Target: a lattice parameter c of 20.79 Å for Sc2Ni2SnTe (R3m), within 0.03 Å. Setting to vary: pressure. Each value is calculated with PBEsol in VASP. Only 0, 3, 6 and 9 GPa can be used as settings.

We start at 0 GPa. The result is 20.96 Å.

We try 3 GPa next, because the value is too high and pressure usually shortens the lattice parameters. The run gives 20.78 Å.

This is within the tolerance. The search ends after two runs.

For exactly 20.79 Å, interpolation gives a setting of about 2.83 GPa.